**Screening crystals of space group C2/c for a target formation energy**

Calculations with PBE in VASP 6.6.1 are made one candidate at a time to find which of 11 crystals of space group C2/c has a formation energy of -1.1959 eV/atom, within 0.1000 eV/atom.

Previously calculated values of volume per atom are as follows.

| candidate | volume per atom (Å³) |
|---|---|
| VAg3O4 | 15.3 |
| Ca2ZnNi2 | 19.4 |
| Y2C2N4O | 12.0 |
| Li2ZrO3 | 10.4 |
| HfTiVN3 | 10.2 |
| HfSi2O6 | 13.0 |
| Li2CrO3 | 10.2 |
| BaNi2Pt2As6 | 19.4 |
| CoAsP3 | 16.0 |
| TaNbW2 | 17.0 |
| FeNiAs8 | 19.1 |

Among crystals of space group C2/c, those with a larger volume per atom have mostly had a higher formation energy in earlier results, and the search uses this as a guide.

The search starts with Li2ZrO3, which gives -2.7667 eV/atom.

Too low. Moving to a larger volume per atom, the next candidate is VAg3O4 (15.3 Å³), with a result of -1.1402 eV/atom.

The search ends here, since this crystal meets the target within the tolerance.